This part looks for a crystal among 13 crystals of space group P4_2/mnm whose minimum optical phonon frequency is 30.37 cm⁻¹, with a tolerance of 5.00 cm⁻¹. Candidates are calculated one after the other with PET-MAD-S 1.6, using UPET 0.3.1. The volume per atom of each candidate is already known from earlier calculations and is listed in the table below.

```json
[
  {"candidate": "SiO2", "volume per atom (Å³)": 7.79},
  {"candidate": "Zn2C", "volume per atom (Å³)": 12.36},
  {"candidate": "MgO", "volume per atom (Å³)": 12.36},
  {"candidate": "Li2TiF6", "volume per atom (Å³)": 10.52},
  {"candidate": "GeO2", "volume per atom (Å³)": 9.32},
  {"candidate": "CdO", "volume per atom (Å³)": 16.93},
  {"candidate": "ZrO2", "volume per atom (Å³)": 12.86},
  {"candidate": "BeO", "volume per atom (Å³)": 7.09},
  {"candidate": "HfO2", "volume per atom (Å³)": 12.53},
  {"candidate": "WO2", "volume per atom (Å³)": 10.99},
  {"candidate": "In2WO6", "volume per atom (Å³)": 12.29},
  {"candidate": "SnO2", "volume per atom (Å³)": 12.08},
  {"candidate": "ZnO", "volume per atom (Å³)": 12.31}
]
```

Among crystals of space group P4_2/mnm, the minimum optical phonon frequency has mostly been found to decrease as the volume per atom becomes larger in earlier results, so this helped decide which candidate to try next. The first candidate is ZnO, and its minimum optical phonon frequency comes out as 50.97 cm⁻¹. This is too high, so the next candidate has a larger volume per atom: ZrO2, with 12.86 Å³. It gives 105.23 cm⁻¹. The result for ZrO2 moved away from the target, against the rule of thumb, so the volume per atom is not all that counts. The search goes on from here. Since the result is above the target, a crystal with a larger volume per atom is chosen next. This is CdO, whose volume per atom is 16.93 Å³, and it gives 32.06 cm⁻¹. Since this lies within the tolerance, this crystal is the one being searched for.